The question addressed was at what biaxial strain in the (100) plane the in-plane stress of W3Mo2N5 (Cm) would be 2.80 GPa, with a tolerance of 0.60 GPa. It was answered by a series of PBEsol calculations in the unnamed code. Runs were possible only at the following settings: -1, -0.5, +0.5 and +1 %.

The first run, at -0.5 %, gave -3.18 GPa. The current value was too low, and because more stretching needs more tensile stress, the search turned to the side this implied. At +0.5 % the result was 2.96 GPa. This value satisfied the tolerance set for the target, and the search finished after two runs in total.